Which of these 9 crystals that contain sulfur reaches a Fermi velocity of 3.312 ×10⁵ m/s, to within 0.100 ×10⁵ m/s? Candidates were calculated one by one, r2SCAN in GPAW. The input structures are rev-vdW-DF2-relaxed. For guidance, the known mean atomic mass of every candidate is listed below.

| candidate | structure | mean atomic mass (u) |
|---|---|---|
| Co2SeS | P4mm | 57.2 |
| Fe2SeS | P4mm | 55.7 |
| Hg2SeS | Amm2 | 128.1 |
| TiSeS | P3m1 | 53.0 |
| HgSnS2 | P4mm | 95.9 |
| Ni2SeS | P4mm | 57.1 |
| TiSiS2 | Pmm2 | 35.0 |
| Cu2SeS | P4mm | 59.5 |
| WS2 | CdI2 type | 82.7 |

Among crystals that contain sulfur, a higher mean atomic mass has mostly gone with a higher Fermi velocity in earlier results, so the search uses that. The calculated Fermi velocity of Hg2SeS, the first candidate, is 6.244 ×10⁵ m/s. That is above target. Next is WS2, with a lower mean atomic mass of 82.7 u. Result: 4.547 ×10⁵ m/s. A straight line through the last two results puts the target at a mean atomic mass of about 49.7 u. The closest remaining candidate is TiSeS (53.0 u), which gives 3.376 ×10⁵ m/s. This crystal meets the target within the tolerance. Total: three runs.